## Finding the pressure that gives Cu (fcc) a chosen volume per atom

For Cu (fcc), we look for the pressure that gives a volume per atom of 11.091 Å³, to within 0.020 Å³. Each run is a PET-OMAD-S calculation in UPET 0.3.1. The choice is restricted to 0, 1.5, 3, 4.5 and 6 GPa, since these are the only settings at which a run can be made.

At 0 GPa, the starting point, the result is 11.319 Å³. So far the value is too high. Physics gives a clear hint here: pressure lowers the volume per atom. Following that hint, we move to 3 GPa and obtain 11.105 Å³. This is within the tolerance, and the search ends here after two runs.